On the choice of biaxial strain in the (001) plane that gives RbCdSb (P4/nmm) a desired density

The question here is at which biaxial strain in the (001) plane the density of RbCdSb (P4/nmm) reaches 4.98 g/cm³, within 0.01 g/cm³, and calculations with r2SCAN in VASP are used to answer it. The search is confined to the settings -1.2, 0, +1.2 and +2.4 %, since these are the only ones at which a run can be made.

The search opens with a run at 0 %, which gives 5.12 g/cm³.

It is known that stretching a crystal usually lowers its density. With the current value too high, this fixes the side on which the search must continue, and the run with +2.4 % returned 4.98 g/cm³. This lies within the tolerance, and the search ends here.